The task is to find the biaxial strain in the (001) plane at which the volume per atom of CoCu2SiS4 (I-42m) reaches 17.901 Å³, within 0.020 Å³. Each run is a SevenNet-0 calculation in SevenNet. The set of permitted settings is limited to -0.8, 0, +0.8 and +1.6 %.

The first run, at +0.8 %, gives 17.789 Å³. The result is too low, and because stretching a crystal usually gives it more volume, the search moves to +1.6 %. This run gives 17.894 Å³. That lies within the tolerance, which ends the search.